Finding the shear strain between [1-100] and [11-20] that gives Ca2NCl (R-3m) a chosen band gap

This section searches for the shear strain between [1-100] and [11-20] that gives Ca2NCl (R-3m) a band gap of 2.21 eV, within 0.01 eV, using LDA in CP2K 2026.2. The workflow can run calculations only at 0, +1.5, +3 and +4.5 %.

At 0 %, the first calculation gives 2.26 eV.

With the first result too high and the first setting already at the edge of the range, there is only one direction left to search. Running +3 % next gives 2.16 eV.

A straight line through the last two runs reaches the target at about +1.5 %. The nearest setting available is +1.5 %, which gives 2.21 eV.

The result is within the tolerance, which ends the search.